The task is to find the share of S replaced by Se that brings the volume per atom of WS2 (R3m) to 17.14 Å³ within 0.06 Å³. I use GFN1-xTB in tblite for each run. The settings available to me are 0, 25, 50 and 75 %, and nothing in between.

Starting at 75 %, I get 18.24 Å³. Starting from the extreme setting gave a value that is too high, so I move inward to 50 %. The result is 17.74 Å³. The straight line through the last two runs crosses the target at about 20 %. I therefore calculate at 25 %, the nearest setting, which yields 17.26 Å³. Since the last step helped but did not reach the target, I go further, to 0 %. The result is 16.95 Å³. The results for 0 % and 25 % lie on either side of the target of 17.14 Å³, and there is no setting between them. Neither is within the tolerance. The closer one is 25 %, with 17.26 Å³. By linear interpolation the target corresponds to about 15 %.